Here is the search for an ionisation energy of 5.037 eV, within 0.080 eV, among 11 films that contain aluminium. Each candidate was calculated in turn with LDA in VASP. All structures had been relaxed beforehand with PBEsol. The table below collects the band gap of the candidates from earlier calculations.

| candidate | crystal structure | film | band gap (eV) |
|---|---|---|---|
| SrAl2InSb(11-20) | P3m1 | 4.5 Å | 0.527 |
| Al2In3As5(100) | Imm2 | 4.2 Å | 1.558 |
| Sc2Al3InN6(10-10) | P31m | 14.8 Å | 2.091 |
| AlBN2(11-20) | P3m1 | 8.6 Å | 2.699 |
| AlGa2In2P5(010) | Imm2 | 4.0 Å | 1.540 |
| AlNO4(100) | P2_1 | 3.9 Å | 5.039 |
| VAlC2(11-20) | R3m | 8.1 Å | 0.607 |
| Al4SbAs2P(010) | Cm | 6.1 Å | 0.154 |
| GaAlN2(11-20) | P3m1 | 9.4 Å | 2.308 |
| La2AlGaO6(100) | I4/m | 10.8 Å | 3.238 |
| Al2CS(11-20) | R3m | 6.9 Å | 1.072 |

The guide here was a trend from earlier results for films that contain aluminium, in which a larger band gap mostly comes with a higher ionisation energy. The first candidate was Al2In3As5(100), and its ionisation energy came out as 5.524 eV. The value was above the target. Going to a smaller band gap meant Al2CS(11-20), at 1.072 eV, which gave 5.085 eV. That puts it within the tolerance, so I stopped the search with this crystal.